Crystals that contain caesium: looking for a chosen band gap

Using GLLB-SC in GPAW, we go through 10 crystals that contain caesium one by one, looking for a band gap of 5.928 eV within 0.200 eV. For the structures, we relied on a prior relaxation with PBEsol. The mean atomic mass of each candidate is known beforehand and is shown below.

\begin{tabular}{lrr}
\hline
candidate & structure & mean atomic mass (u) \\
\hline
Cs2LiBiBr6 & Fm-3m & 96 \\
CsCdF3 & cubic perovskite & 60 \\
Cs2NaInCl6 & Fm-3m & 62 \\
Cs2AgSbBr6 & Fm-3m & 97 \\
Cs2AgBiBr6 & Fm-3m & 106 \\
CsKAgBiBr6 & F-43m & 97 \\
CsPbI3 & I4/mcm & 144 \\
Cs2AgAsBr6 & Fm-3m & 93 \\
Cs2LiYCl6 & Fm-3m & 57 \\
CsCu2I3 & Cmcm & 107 \\
\hline
\end{tabular}

Among crystals that contain caesium, a higher mean atomic mass has mostly gone with a smaller band gap in earlier results. We use that to guide the choice. To start, we calculate CsPbI3 and get 2.401 eV. That is too low, so a crystal with a lower mean atomic mass is next: Cs2AgBiBr6, whose mean atomic mass is 106 u. It gives 2.310 eV. With Cs2AgBiBr6, the result went the wrong way despite the rule of thumb. The mean atomic mass is not the whole story, but we continue. With the result too low, Cs2NaInCl6 is selected for its lower mean atomic mass (62 u). Its calculated value is 5.942 eV. This crystal meets the requirement, which finishes the search after three runs.